**Setting the density of PbTiO3 (I4/m) through the biaxial strain in the (001) plane**

For PbTiO3 (I4/m), we look for the biaxial strain in the (001) plane giving a density of 6.9 g/cm³, accepting results within 0.1 g/cm³. The calculations use PET-OMat-S in UPET. Runs are possible at -3, -1.5, 0, +1.5 and +3 % and at no other setting.

At +3 %, the initial run yields 6.3 g/cm³. At this point the result is too low. It is known that stretching a crystal usually lowers its density, so the search moves to +1.5 %, obtaining 6.4 g/cm³. Still short of the target, although the direction was correct. A run further on, at −1.5 %, returns 6.7 g/cm³. A linear estimate from the last two results puts the target at roughly −3.5 %, so the next run is at −3 %. It gives 6.9 g/cm³. This meets the target of 6.9 g/cm³ within the tolerance, which concludes the search.